Among 14 crystals of space group R3m, one is sought whose mean nearest-neighbour distance equals 2.1415 Å within 0.0200 Å. The candidates are calculated one after the other with SevenNet-0 in SevenNet 0.13.0.

The candidates are listed below together with their known mean atomic mass.

| candidate | mean atomic mass (u) |
|---|---|
| YSc2In2N5 | 47.85 |
| Si5Sn3 | 62.07 |
| ZrTaSiC | 78.07 |
| ZnCd4Te4Se | 110.44 |
| NbGe2B | 62.24 |
| YSc2Al2N5 | 30.28 |
| YSc2Ga2N5 | 38.83 |
| ZrHf2TiO8 | 52.01 |
| Y2AlGa2N5 | 41.43 |
| In2SbP | 95.59 |
| AlAuTe2 | 119.79 |
| LiAgO | 43.60 |
| Cd5Te4S | 110.45 |
| SrCaNF | 40.18 |

Since earlier results for crystals of space group R3m show that a higher mean atomic mass mostly accompanies a larger mean nearest-neighbour distance, this relation serves as a guide in choosing among the candidates. The first crystal calculated is AlAuTe2, with a result of 2.6634 Å. To lower the result, the search moves to a lower mean atomic mass: ZrHf2TiO8, with 52.01 u, gives 2.1436 Å. This crystal is therefore the one sought, and the search ends.